Which isotropic strain gives RbCl (rock salt) a volume per atom of 36.7 Å³? We accept any result within 0.1 Å³. To find out, we run PBE calculations in the unnamed plane-wave code. Only the following settings can be chosen for a run: -5.71, -0.84, -0.58 and 0 %.

At 0 %, the first calculation yields 37.6 Å³. The current value is too high. Here the physics helps, since a stretched lattice has more volume per atom. The next setting is therefore -0.58 %. It gives 36.9 Å³. Let us use a straight line through the last two results. It suggests about -0.75 %. The closest setting we can run is -0.84 %. The result there is 36.6 Å³. This result is within the tolerance. No more runs are needed.